This search looks for the biaxial strain in the (001) plane that gives AlIn2Sb2As (F222) a volume per atom of 23.485 Å³, within 0.090 Å³. Each run is a calculation with PBEsol in VASP 6.6.1. Runs were possible at a fixed set of values, namely -3, -1.5, 0, +1.5 and +3 %.

We start at 0 %. The result is 23.990 Å³. The value stands too high at this point. Because stretching a crystal usually gives it more volume, the right move is clear. The search goes to −1.5 %. There it finds 23.548 Å³. This meets the target closely enough, and the search ends.